The task: find the share of Se replaced by S at which PbSe (rock salt) has a lattice parameter a of 6.0566 Å, give or take 0.0100 Å. Calculations with PBEsol, run in CP2K, will answer it. You cannot pick any value you like here. Runs are possible at 0, 25, 50, 75 and 100 %, and at no other settings.

To begin, a run at 75 % yields 6.0286 Å. Too low so far. One run is not enough to tell the direction, so the next calculation is at 25 %, giving 6.1283 Å. A straight line through the last two runs reaches the target at about 61 %. The nearest available setting is 50 %, which gives 6.0790 Å. No setting gives a result within the tolerance. The two neighbours 50 % and 75 % have results on either side of the target of 6.0566 Å, and 50 % is the closer of them with 6.0790 Å. A straight line between the two results would meet the target at about 61 %.

Here is a summary of all the runs, arranged in the order in which they were performed.

```
share replaced (%)	a (Å)
75	6.0286
25	6.1283
50	6.0790
```